For H2C7S6 (P-1), we vary the pressure and calculate the lattice parameter b with r2SCAN+D3(BJ)-ATM in the unnamed code until it meets 6.190 Å, within 0.020 Å. We can run calculations only at 0, 2, 4 and 6 GPa.

Starting at 0 GPa, the calculation gives 6.416 Å. The value so far is too high. Since pressure usually shortens the lattice parameters, the search moves to 4 GPa, which gives 6.057 Å.

A straight line through the last two runs reaches the target at about 2.5 GPa. The nearest available setting is 2 GPa, which gives 6.185 Å. This value falls within the tolerance, and the search concludes.